At which thickness of a hydrogen-capped film with (110) faces does the electron affinity of SiGe (zinc blende) come to 2.58 eV, within 0.03 eV? Calculations with PBE0@PBE, run in GPAW 26.7.0, are used to answer this. The crystal structures had been relaxed with a different method, PBEsol, before these calculations. Calculations are possible at 3.9, 5.9, 7.9 and 9.8 Å and at no other setting.

A first run at 9.8 Å gives 2.87 eV. An extreme setting was used first and produced a result above the target. Only one side of the range is left to search. 7.9 Å gave 2.76 eV. The last change moved toward the target without reaching it. At 5.9 Å, further along, 2.58 eV is obtained. The target is reached within the tolerance, and the search is stopped.

A summary of every run is given below, in the order of execution.

\begin{tabular}{lr}
\hline
thickness (Å) & electron affinity (eV) \\
\hline
9.8 & 2.87 \\
7.9 & 2.76 \\
5.9 & 2.58 \\
\hline
\end{tabular}